We want to know the number of layers at which MoS2 (P6_3/mmc) has a band gap of 1.125 eV, to within 0.040 eV. The runs below were done with r2SCAN+rVV10 in VASP. All crystal structures were first relaxed with PBE+D3(BJ), and the calculations were then done on those structures. Results can be looked up for the settings 1, 2, 3 and 4 layers, but not for any intermediate setting.

The search begins with a run at 1 layer. The result is 1.903 eV. With the first run at the edge of the range and its value too high, there is just one direction left. We continue with 2 layers and obtain 1.323 eV. The step helped but did not reach the target, so we continue in the same direction to 4 layers. The result is 1.012 eV. The target lies between the results at 2 layers and 4 layers, so the next run is at 3 layers, between the two. It gives 1.106 eV. This meets the target within the tolerance. In total the search took four runs.